### Selection of a crystal by mean nearest-neighbour distance from crystals that contain ruthenium

Target: a mean nearest-neighbour distance of 2.437 Å, within 0.020 Å. Candidates: 14 crystals that contain ruthenium. Method: PET-OMat-S in UPET 0.3.1, one candidate per run. The candidates and their known mean atomic masses:

| candidate | structure | mean atomic mass (u) |
|---|---|---|
| Ti2TaRuO8 | Pmmm | 42.15 |
| Sc5RuN6 | P-3m1 | 34.16 |
| AgRu3 | Cu3Au type | 102.77 |
| TiTaNb2Ru8 | R3m | 101.93 |
| Ru2AsP | Pmc2_1 | 77.01 |
| ScTaRu2 | Heusler | 107.01 |
| ZnFeRuGe | I4/mmm | 73.73 |
| Al5Ni2AgRu | Pmm2 | 51.25 |
| RuWP2 | Pmn2_1 | 86.71 |
| Ni3IrRu4 | Fmm2 | 96.57 |
| TaNb2Ru9 | P-3m1 | 106.37 |
| PdRu3Ge4 | Pm | 87.52 |
| NiIr2RuSi8 | P2/m | 64.07 |
| Co3RhRu2 | P3m1 | 80.31 |

The choice of the next candidate follows a trend from earlier results for crystals that contain ruthenium: where the mean atomic mass is higher, the mean nearest-neighbour distance is mostly larger as well.

The calculation for TaNb2Ru9 comes first and yields 2.755 Å. Too high. A crystal with a lower mean atomic mass is chosen, Ru2AsP (77.01 u), and gives 2.338 Å. By a linear estimate, the target corresponds to a mean atomic mass of about 83.98 u. Among the remaining crystals, RuWP2 at 86.71 u is closest. It gives 2.423 Å. With this result inside the tolerance, the crystal is identified and the search is complete after three runs.